### Determination of the pressure at which Ga2CdAs2 (Cmmm) attains a target volume per atom

The pressure at which the volume per atom of Ga2CdAs2 (Cmmm) reaches 19.13 Å³, within 0.07 Å³, was sought by calculations at the r2SCAN+D3(BJ) level with VASP 6.6.1. For this search, computations are limited to the settings 0, 2, 4 and 6 GPa.

The starting point was 0 GPa, for which 20.17 Å³ was found. A value that is too high has been obtained up to this point. Since pressure lowers the volume per atom, the setting 2 GPa is selected next, and the result is 19.61 Å³. According to a straight line through the last two runs, the target lies at about 3.7 GPa. The closest setting available, 4 GPa, gave 19.13 Å³. The target of 19.13 Å³ is thus met within the tolerance, and the search is ended after three runs.